Aim: among 9 silver-doped crystals, find one with a change in volume per atom of −1.17 %, within 0.09 %. Candidates are calculated one by one with PBEsol in GPAW.

Known distance to the site's neighbours per candidate, taken from previous calculations:

```
candidate   crystal structure                                                                defect  mean distance to neighbours (Å)
Ca2AsCl                  P3m1  Ag-doped, +1.5% biaxial strain in the (0001) plane, cell of 36 atoms                             2.85
NaI                 rock salt                                            Ag-doped, cell of 32 atoms                             3.07
Mg3ZnS4                 Pm-3m                                            Ag-doped, cell of 32 atoms                             2.67
ZnHgS2                   P3m1                                            Ag-doped, cell of 36 atoms                             2.43
Cs2NaAlCl6              Fm-3m                                            Ag-doped, cell of 40 atoms                             2.72
GePb                     P3m1                                            Ag-doped, cell of 24 atoms                             3.43
Mg2Ti3O8               P6_3mc                                            Ag-doped, cell of 26 atoms                             2.11
Re2C                 P6_3/mmc                                            Ag-doped, cell of 24 atoms                             2.30
Ti3Au                   Pm-3n                                            Ag-doped, cell of 32 atoms                             2.83
```

Earlier results for silver-doped crystals show that a larger distance to the site's neighbours mostly goes with a smaller change in volume per atom. This guides the choice of the next candidate.

The first candidate, Ag-doped Re2C, gives 0.94 %. Since the value is above the target, Ag-doped Ca2AsCl follows, with its larger distance to the site's neighbours of 2.85 Å. It gives 0.83 %. The result is too high. The next candidate is Ag-doped GePb, with a larger distance to the site's neighbours of 3.43 Å. It gives −2.12 %. Being below the target, this result points to a crystal with a smaller distance to the site's neighbours. Ag-doped NaI, whose distance to the site's neighbours is 3.07 Å, gives −1.36 %. No crystal found. The results and the search rule place the distance to the site's neighbours of the wanted crystal between 2.85 Å and 3.07 Å. None of the remaining untried candidates lies in that interval. Nearest value: −1.36 %, for Ag-doped NaI.